Calculations with PBE in VASP are used to identify which of 13 crystals of space group P-3m1 has a maximum zone-centre phonon frequency without LO shift of 642.35 cm⁻¹, within 20.00 cm⁻¹. The candidates are treated one at a time.

Earlier calculations provide the volume per atom for each candidate, as given in the following table.

| candidate | volume per atom (Å³) |
|---|---|
| BaSrMg4As4 | 26.49 |
| CsTlCl2 | 39.22 |
| InAuSn2 | 27.59 |
| CsAu3O2 | 28.93 |
| Ta2NbC3 | 11.24 |
| Ba2NF | 22.79 |
| ScIn3O6 | 13.65 |
| AlGaCu2Se4 | 23.16 |
| BaSrMg4Sb4 | 31.92 |
| Nb2Mn | 15.61 |
| Y2SeO2 | 17.50 |
| Sn3SeS2 | 25.92 |
| BaSrMg4P4 | 24.39 |

For crystals of space group P-3m1, earlier results indicate that the maximum zone-centre phonon frequency without LO shift is mostly lower where the volume per atom is larger. The choice of the next candidate follows this.

The first crystal calculated is BaSrMg4As4, with the result 287.21 cm⁻¹.

With the value too low, ScIn3O6 is chosen next for its smaller volume per atom of 13.65 Å³. Its result is 593.33 cm⁻¹.

A straight line through the last two results puts the target at a volume per atom of about 11.59 Å³. Of the remaining candidates, Ta2NbC3 comes nearest (11.24 Å³), and it gives 650.18 cm⁻¹.

This crystal is the one looked for, and no further candidates need to be examined.